Here's the question. At what thickness of a film with (0001) faces does the density of states near the Fermi level of NbSi2 (P6_222) reach 0.660 states/eV per atom, within 0.010 states/eV per atom? We answer it with LDA calculations in VASP 6.6.1. We didn't relax the structures in this step. They'd been relaxed with r2SCAN before. Runs are possible at 6.6, 8.8, 11 and 13.1 Å. That's the full list.

Start with 11 Å. It comes out at 0.775 states/eV per atom. That's too high. One run doesn't tell us which way to go. So we try 13.1 Å next. It gives 0.666 states/eV per atom. This one is within the tolerance. So we are finished. It took two runs.